# Target formation energy: a search over crystals of space group Pm

We searched 11 crystals of space group Pm for a formation energy of −1.28 eV/atom within 0.04 eV/atom, calculating one candidate at a time with PBEsol in Quantum ESPRESSO. The table lists the volume per atom of each candidate, taken from earlier calculations.

\begin{tabular}{lr}
\hline
candidate & volume per atom (Å³) \\
\hline
CoNi2PdGe4 & 13.641 \\
ZnCd4HgTe6 & 33.283 \\
Ni2Pt2SiGe3 & 14.347 \\
Zn2Cd4Se3S3 & 24.502 \\
AlIn5As5P & 26.731 \\
ScAl2BN4 & 9.941 \\
Ni3PtGe4 & 13.881 \\
ScAl2InN4 & 12.554 \\
KLaHfTiO6 & 12.837 \\
Ni3RuSi3Ge & 12.543 \\
AlGa2InAs2P2 & 22.660 \\
\hline
\end{tabular}

Among crystals of space group Pm, a larger volume per atom has mostly gone with a higher formation energy in earlier results. The choice follows this.

First up is Ni2Pt2SiGe3: −0.50 eV/atom.

Since the value is too high, we pick ScAl2BN4 with its smaller volume per atom (9.941 Å³) and obtain −1.28 eV/atom.

That is within tolerance. This crystal is the one looked for, and the search ends.